## Choosing the pressure that gives Al3Ni2 (P-3m1) a wanted mean nearest-neighbour distance

At which pressure does the mean nearest-neighbour distance of Al3Ni2 (P-3m1) come to 2.393 Å, within 0.001 Å? This is answered with calculations in the unnamed plane-wave code, using r2SCAN. Calculations are available only at 0, 2, 4 and 6 GPa.

At 0 GPa, the first run gives 2.422 Å. At this point the value is too high. The relevant fact is that pressure usually brings the atoms closer together. This points to 4 GPa as the next setting. The run gives 2.403 Å. By a linear estimate, the target lies at about 6.1 GPa. We take the nearest available setting, 6 GPa. The result is 2.394 Å. This is within the tolerance of the target. The search stops here.